### Finding the biaxial strain in its plane that gives PbO (single layer) the wanted ionisation energy

I want to find the biaxial strain in its plane at which PbO (single layer) has an ionisation energy of 4.47 eV, to within 0.01 eV. The runs use PBE in ABINIT. The calculations can be set up at 0, +0.75, +1.5 and +3 %, and at no other settings.

I start at 0 %, which gives 4.51 eV.

The value from the first run, taken at an end of the range, was too high. The settings left to try all lie on the same side of it. Of these, +1.5 % is next, with a result of 4.44 eV.

A straight line through the last two runs reaches the target at about +0.86 %. The nearest available setting is +0.75 %, which gives 4.47 eV.

This meets the target of 4.47 eV within the tolerance, which ends the search.